At which biaxial strain in the (001) plane does the strain normal to the plane of W2Mo2Te5Se3 (Pm) reach 1.6 %, within 0.1 %? Calculations with r2SCAN+D3(BJ) in the unnamed plane-wave code answer this. The available settings are limited to -1.5, -0.75, +0.75 and +1.5 %.

A first calculation at +1.5 % yields −1.3 %. So far the value was too low. The next setting, −0.75 %, lies on the side indicated by the fact that a crystal that is stretched in a plane usually gets thinner across it. Its result was 0.9 %. By a straight line through the two latest values, the target lies at about −1.47 %. At −1.5 %, the nearest setting, the result is 1.6 %. This lies within the tolerance of the target, so the search ends.